This search looks for a density of 8.183 g/cm³, within 0.200 g/cm³, among 14 crystals of space group P-6m2, calculating one candidate at a time with PBE in VASP 6.6.1. Known mean atomic masses of the candidates:

```
candidate     mean atomic mass (u)
KZn4PO3                         42
KTiAsCl2                        47
Mg6AuPt                         67
MoSnBr2N2                       67
InCu4Ge                         74
Ni4SiGe                         56
Ni3CuSn2                        80
Sc5GaN6                         32
BaSrHf2S6                       77
CrWSb2                         120
YMn6Si3Ge2Sn                    59
MgZnO2                          30
Nb2CN                           53
Mn2TeO                          63
```

The choice draws on earlier results for crystals of space group P-6m2: there, a higher mean atomic mass usually comes with a higher density.

For KZn4PO3, the first candidate, the density comes out as 4.304 g/cm³. The value falls short of the target, which points to a higher mean atomic mass. Ni3CuSn2, with 80 u, gives 9.120 g/cm³. By a linear estimate from the last two results, the target lies near a mean atomic mass of 73 u. The closest candidate left is InCu4Ge (74 u), which yields 8.246 g/cm³. This crystal is the one sought, and the search ends.